The aim is to find, among 10 crystals of space group C2, a crystal with a bulk modulus of 35.1 GPa, allowing 3.0 GPa. Calculations with MACE-MPA-0 in MACE are done for one candidate after another. Each candidate's volume per atom is known from earlier calculations. These values are shown below.

| candidate | volume per atom (Å³) |
|---|---|
| SiSn3O8 | 13.41 |
| WSnO5 | 12.42 |
| Al2GaIn2As5 | 25.78 |
| MgZn2CdO4 | 14.03 |
| Si3Ge3N8 | 10.72 |
| AuPd5C2 | 13.84 |
| MgZnCd2Hg2Te6 | 35.32 |
| Pd5PtC2 | 13.62 |
| ZrWBi2O8 | 13.96 |
| HfWO5 | 12.64 |

Earlier results for crystals of space group C2 show that those with a larger volume per atom mostly have a lower bulk modulus. This trend guides the choice among the candidates. We begin with WSnO5, for which the calculation gives 119.6 GPa. This is too high, so a crystal with a larger volume per atom is chosen next: Al2GaIn2As5, with a volume per atom of 25.78 Å³. It gives 62.8 GPa. Since the value is too high, we move to a crystal with a larger volume per atom, namely MgZnCd2Hg2Te6 at 35.32 Å³. Its result is 35.8 GPa. The search thus ends with this crystal, which matches the target of 35.1 GPa within the tolerance. In total it took three runs.